Screening crystals of space group Pm by band gap

The task: among 8 crystals of space group Pm, find one with a band gap of 4.626 eV, within 0.100 eV. Each candidate takes a PBEsol calculation in SIESTA, run one after another. We start from the mean nearest-neighbour distance values of the candidates, which come from earlier calculations:

```
candidate    mean nearest-neighbour distance (Å)
AlGaAsN                                   2.0763
Si4GeSnN8                                 1.7702
Li8H6BrClO6                               1.4653
ZrSi4GeN8                                 1.7702
MgZn2CdO4                                 1.9917
Co2NiPdGe4                                2.3546
Ti2V2Si3Ge                                2.4528
Ga2In2SbAs3                               2.5461
```

For crystals of space group Pm, earlier results suggest that the band gap is mostly smaller when the mean nearest-neighbour distance is larger. We let this guide the search.

We start with Ga2In2SbAs3. Its band gap comes out as 0.000 eV. The result is below the target, so we move to a smaller mean nearest-neighbour distance. The crystal Li8H6BrClO6, at 1.4653 Å, gives 4.585 eV. This is the crystal we were looking for.